At which biaxial strain in the (100) plane does the volume per atom of SiGe (Pmma) reach 23.89 Å³, within 0.07 Å³? Calculations with GFN1-xTB in tblite can answer this. Runs were possible at a fixed set of settings only. These were -2.4, -1.2, 0, +1.2 and +2.4 %.

We start at -1.2 %. The result is 22.76 Å³. The search tries 0 % next and gets 23.10 Å³. The reason for this choice is simple. The value was too low, and stretching a crystal usually gives it more volume.

Fitting a straight line to the last two runs gives about +2.8 %. So the next run is at +2.4 %. It gives 23.88 Å³. That meets the target of 23.89 Å³, so the search is over.